Progress on finding the biaxial strain in the (001) plane that gives SrRuO3 (I4/mcm) the wanted density of states near the Fermi level

Our aim was to locate the biaxial strain in the (001) plane at which SrRuO3 (I4/mcm) has a density of states near the Fermi level of 0.482 states/eV per atom, allowing a deviation of 0.010 states/eV per atom, and we did this through a series of PBE calculations in Quantum ESPRESSO. Our runs are restricted to -1, 0, +1 and +2 %, which means any answer must come from among these points.

At +1 %, the first calculation returned 0.450 states/eV per atom. As the value fell short of the target and one point could not show the way, we added a run at +2 %, which returned 0.500 states/eV per atom. With the neighbouring settings +1 % and +2 % bracketing the target of 0.482 states/eV per atom but neither result within the tolerance, the search concluded without success. Of the two, +2 % came nearest, at 0.500 states/eV per atom. Linear interpolation between them gives an estimate of about +1.6 %.